### Selecting from crystals that contain cadmium by mean nearest-neighbour distance

The search covers 13 crystals that contain cadmium, with a mean nearest-neighbour distance of 2.70 Å, within 0.04 Å, as the aim. One candidate at a time is calculated with MACE-MPA-0 in MACE.

Already known for each candidate is the mean atomic mass, listed as follows.

| candidate | mean atomic mass (u) |
|---|---|
| Cd6PtRuC2 (P4/mmm) | 99 |
| In2CdSe4 (Ama2) | 94 |
| InCd2O (Cmcm) | 89 |
| CdSnO2 (I4mm) | 66 |
| CdSnPb4Te6 (P-3m1) | 152 |
| CdPb3Se4 (C2/m) | 131 |
| Cd6TeSe4S (P3m1) | 96 |
| Mg5CdO6 (R3) | 27 |
| Cd2SnO4 (spinel) | 58 |
| Cd3P2 (Pn-3m) | 80 |
| Ca2Mg2CdO5 (Immm) | 32 |
| BeCd3Se2S2 (P3m1) | 71 |
| MnCdTe2 (P4/mmm) | 106 |

The choice is guided by earlier results for crystals that contain cadmium, in which the mean nearest-neighbour distance is mostly larger where the mean atomic mass is higher.

The calculation for CdPb3Se4, taken first, yields 2.98 Å. Too high. Moving to a lower mean atomic mass, the next candidate is MnCdTe2 (106 u), which gives 2.99 Å. Against expectation from the mean atomic mass, the result for MnCdTe2 lies further from the target. Further candidates follow. Since the result is too high, Cd3P2 is taken next, with its lower mean atomic mass of 80 u. It gives 2.72 Å. This is the crystal in question, and no further candidates need be examined.